The aim is to find which of 13 films that contain aluminium has a surface energy of 2.867 J/m² to within 0.090 J/m². Candidates are taken one at a time and calculated with PBEsol in VASP 6.6.1. The candidates and their mean nearest-neighbour distance, as known from earlier calculations, are these:

| candidate | crystal structure | film | mean nearest-neighbour distance (Å) |
|---|---|---|---|
| LiAl2Rh(110) | Heusler | 8.5 Å | 2.558 |
| AlAs(110) | zinc blende | 8.0 Å | 2.438 |
| TiNbAlC(11-20) | P-3m1 | 4.6 Å | 2.228 |
| AlGaSbAs(11-20) | R3m | 8.4 Å | 2.503 |
| Al3Ag(010) | R-3m | 7.2 Å | 2.748 |
| Ta2AlC(11-20) | R-3m | 4.6 Å | 2.262 |
| YAlO3(11-20) | R-3c | 7.9 Å | 1.929 |
| AlN(11-20) | wurtzite | 9.3 Å | 1.844 |
| Sc2AlN3(001) | Immm | 13.7 Å | 2.093 |
| Al2Ga3Sb5(11-20) | R3m | 4.3 Å | 2.613 |
| Al3Ni2(10-11) | R-3m | 4.7 Å | 2.331 |
| YSc2AlN4(010) | Cm | 4.7 Å | 2.044 |
| Al2CuPt(001) | P2_1 | 4.8 Å | 2.460 |

In films that contain aluminium, as earlier results show, the surface energy mostly decreases as the mean nearest-neighbour distance becomes larger. This served as our guide in the search.

First we calculate Al2CuPt(001) and obtain 1.229 J/m².

To bring the value up, we take YSc2AlN4(010), which has a smaller mean nearest-neighbour distance (2.044 Å). This gives 2.882 J/m².

This is the crystal we were looking for, so the search ends here.